We have 11 crystals that contain antimony and want one whose Debye temperature is 244.20 K, give or take 8.00 K. We calculate the Debye temperature for one candidate after another with PBE in GPAW.

We know the volume per atom of every candidate from earlier calculations. The table shows them.

\begin{tabular}{lrr}
\hline
candidate & structure & volume per atom (Å³) \\
\hline
In3Sb2P & I-4m2 & 32.583 \\
AlBSbAs & P3m1 & 21.064 \\
GaAlSb2 & P-4m2 & 29.974 \\
PbSbAsO6 & P312 & 14.210 \\
Al2InSb3 & P3m1 & 31.939 \\
GaInSb2 & P-4m2 & 33.038 \\
Al2InSbAs2 & I-4m2 & 27.557 \\
Al4SbAsP2 & Cm & 23.656 \\
CaMg2Sb2 & P-3m1 & 28.721 \\
AlIn2SbAs2 & I-4m2 & 29.298 \\
Al4SbP3 & Amm2 & 22.990 \\
\hline
\end{tabular}

If we look at earlier results for crystals that contain antimony, a larger volume per atom mostly comes with a lower Debye temperature. We choose the next candidate with that in mind.

1. First up is CaMg2Sb2. It comes out at 281.21 K.
2. Too high. We move to a larger volume per atom and take Al2InSb3, whose volume per atom is 31.939 Å³. It gives 246.18 K.

So this is the crystal we are looking for, and we stop after two runs.